Which biaxial strain in the (0001) plane gives Si3Ge3N8 (R3) a mean nearest-neighbour distance of 1.770 Å? A deviation of up to 0.002 Å is accepted. The mean nearest-neighbour distance is calculated with PBE in VASP. Calculations can be done for -3.6, -2.4, -1.2 and 0 % and for no other setting.

Start at -2.4 %. This gives 1.754 Å. The value so far is too low. Since stretching a crystal usually moves its atoms apart, the next setting is 0 %. It gives 1.774 Å.

Of the runs at -2.4 % and 0 %, one is above the target and one below. The next run, at -1.2 %, between the two, gives 1.764 Å. No available setting works. The results for -1.2 % and 0 % straddle the target of 1.770 Å, yet neither is within the tolerance. We report 0 %, which gives 1.774 Å. A linear estimate places the target at about -0.5 %.